I search 11 crystals that contain silicon for a minimum direct gap of 1.19 eV, within 0.20 eV, calculating each candidate in turn with PBE in CP2K 2026.2.

The mean nearest-neighbour distance of each candidate is known from earlier calculations and is listed below.

```
candidate        structure  mean nearest-neighbour distance (Å)
Si3GeO8                 P3                               1.6312
Sr2Si         antifluorite                               3.3100
HfSiO4                Ima2                               1.7250
Ru4Si3Ge                R3                               2.4175
HfSi2N4              I-42d                               1.7934
Y2Si2O7               C2/m                               1.7562
HfSiGePbO8              P2                               1.9040
Si2Ge                 Imm2                               2.3858
ZrHfSi2O8              I-4                               1.7455
TiSiO4              P6_3mc                               1.6624
BaSr2MgSi2O8         P-3m1                               1.8732
```

For crystals that contain silicon, earlier results link a larger mean nearest-neighbour distance to a lower value of minimum direct gap in most cases. I pick candidates with this in mind.

First I calculate HfSi2N4 and get 3.30 eV.

That is too high, so I take a crystal with a larger mean nearest-neighbour distance next: Si2Ge, whose mean nearest-neighbour distance is 2.3858 Å. It gives 1.24 eV.

This is the crystal I was looking for, so the search ends here.